Finding the pressure at which TiTaNb2Ru4 (Amm2) reaches a set lattice parameter c

For TiTaNb2Ru4 (Amm2), find the pressure at which the lattice parameter c comes to 8.6155 Å within 0.0030 Å. Each run is a calculation with r2SCAN in VASP. Results can be obtained for 0, 2, 4 and 6 GPa, and for no other settings.

To begin, 0 GPa is tried, giving 8.6583 Å. Next step: 2 GPa, chosen because the value is too high and pressure usually shortens the lattice parameters. This run gives 8.6367 Å. Drawing a straight line through the last two results puts the target at about 4.0 GPa, so 4 GPa is run next and gives 8.6158 Å. Since this lies within the tolerance of the target value, no further runs are needed.